**Which pressure brings the density of H2C11OF4 (P-1) to a set value?**

We look for the pressure that brings the density of H2C11OF4 (P-1) to 2.365 g/cm³, with a tolerance of 0.020 g/cm³. Each run uses rVV10 in the unnamed code. Only the settings 0, 2, 4 and 6 GPa are available for runs.

The first run, at 0 GPa, gives 1.984 g/cm³. So far the result is too low. We know that pressure raises the density. This tells us which side to search, and the next run uses 2 GPa, which gives 2.163 g/cm³.

A straight line through the two latest points meets the target at roughly 4.3 GPa. At 4 GPa, the nearest setting, the result is 2.280 g/cm³. A straight line through the last two runs reaches the target at about 5.5 GPa. The nearest available setting is 6 GPa, which gives 2.371 g/cm³. The value is within the tolerance, and the search ends after four runs.

The following table gathers the runs described above, in the order in which they ran.

| pressure (GPa) | density (g/cm³) |
|---|---|
| 0 | 1.984 |
| 2 | 2.163 |
| 4 | 2.280 |
| 6 | 2.371 |